The runs below seek the biaxial strain in the (0001) plane at which Ti5Ga4 (P6_3/mcm) has a mean nearest-neighbour distance of 2.629 Å, within 0.001 Å. All of them were carried out with r2SCAN in the unnamed plane-wave code. The settings available for runs are -2.4, -1.6, -0.8 and 0 %, and each run uses exactly one of them.

A first calculation at 0 % returns 2.636 Å.

The value so far was too high, and since stretching a crystal usually moves its atoms apart, the search moved to -1.6 %, which gave 2.621 Å.

From a straight line through the previous two points, the target should lie at about -0.75 %. The run at -0.8 %, the closest setting available, returns 2.629 Å.

As this lies within the tolerance of the target, the search ended at this point.